Which share of Cu replaced by Ag gives CuCSN (R3m) the lattice parameter c we want

At what share of Cu replaced by Ag does the lattice parameter c of CuCSN (R3m) come to 17.472 Å, to within 0.050 Å? I looked for it with r2SCAN-L, run in VASP. I can only run it at 0, 33.3, 66.7 and 100 %.

The first run, at 66.7 %, gives 17.072 Å. This is too low. I needed a second point to see the direction. At 0 % I get 16.446 Å. That step went the wrong way. So I tried 100 %, on the other side. It gives 17.483 Å. That is within the tolerance, so the search stops here.